The aim is to find, among 10 crystals of space group Cmce, one with a volume per atom of 30.9 Å³, within a tolerance of 0.7 Å³. The calculations use PBEsol in Quantum ESPRESSO 7.5 and are done one candidate at a time.

The table below gives the mean atomic mass of every candidate, which is known beforehand.

| candidate | mean atomic mass (u) |
|---|---|
| Ga | 70 |
| InAg3O2 | 78 |
| Ca2TaO4 | 46 |
| CoGe2 | 68 |
| Sn | 119 |
| Ba4Ti3O10 | 50 |
| La2Ni3 | 91 |
| In | 115 |
| Bi | 209 |
| Li3InO2 | 28 |

The choice is guided by what earlier results show for crystals of space group Cmce: where the mean atomic mass is higher, the volume per atom is mostly larger as well. The search begins with CoGe2, and the result is 14.0 Å³. The value lies below the target. The next candidate, Bi, has a higher mean atomic mass of 209 u and yields 30.9 Å³. That matches the target of 30.9 Å³, so this crystal is the one sought.